Which pressure gives GeSn2C (P-4m2) a mean nearest-neighbour distance of 2.367 Å? A deviation of up to 0.003 Å is accepted. The mean nearest-neighbour distance is calculated with PBE+D3(BJ)+SOC in VASP. Runs are possible only at 0, 2, 4 and 6 GPa.

At 2 GPa, the result is 2.345 Å.

Current value: too low. Because pressure usually brings the atoms closer together, we move to 0 GPa. Result: 2.365 Å.

The target is 2.367 Å, and this result lies within the tolerance. We stop here.